Aim: find the strain along [1-100] under uniaxial stress at which HfTeSe (P3m1) has a Fermi velocity of 4.57 ×10⁵ m/s (tolerance 0.04 ×10⁵ m/s). Method: LDA, run in PySCF. Structures were relaxed beforehand with PBE+D3(BJ). We are restricted to -3, -1.5, 0 and +1.5 %. Any other setting cannot be run.

The first calculation, at -1.5 %, comes out at 4.29 ×10⁵ m/s. Too low so far, and one run does not show which way to move. Second run at 0 %: 4.00 ×10⁵ m/s.

From a linear estimate the target lies at about -2.9 %. The run at -3 %, as near as is available, gives 4.57 ×10⁵ m/s. Inside the tolerance, so search finished. Total: three runs.